Target: a volume per atom of 23.24 Å³, within 0.20 Å³. The candidates are 11 crystals that contain selenium. Their volume per atom is calculated one by one with LDA in CP2K 2026.2.

The table below gives the known mean atomic mass of each candidate.

```
candidate     structure  mean atomic mass (u)
Cd4TeSe3           Pmm2                   102
ScAsTe2Se           R3m                    91
Pb3SeS2          I4/mmm                   127
Ti2SeS3              Cm                    45
Hg6Te2Se3S         P3m1                   144
GaIn2Te2Se         Immm                   106
SnPbTeSe            R3m                   133
Cd5HgTe3Se3          Cm                   115
Pb2SeS           P4/nmm                   131
SnSe2              Fdd2                    92
Ge2Sb2Te3Se2         Cm                   103
```

The candidates are crystals that contain selenium. For such crystals that contain selenium, earlier results link a higher mean atomic mass with a larger volume per atom in most cases. The choice relies on this link.

The search starts with Hg6Te2Se3S. The result is 29.43 Å³. The result is above the target. So a crystal with a lower mean atomic mass comes next: SnSe2, at 92 u. It yields 28.64 Å³. That is too high. The next candidate has a lower mean atomic mass. It is Ti2SeS3, with a mean atomic mass of 45 u. It gives 18.22 Å³. That is too low. The next candidate has a higher mean atomic mass. It is ScAsTe2Se, with a mean atomic mass of 91 u. It gives 25.24 Å³. In total, four runs were made. None produced the wanted crystal. Judging by the results and the guiding rule, the mean atomic mass sought lies between 45 u and 91 u. No remaining candidate has a mean atomic mass in that span. The closest value, 25.24 Å³, belongs to ScAsTe2Se.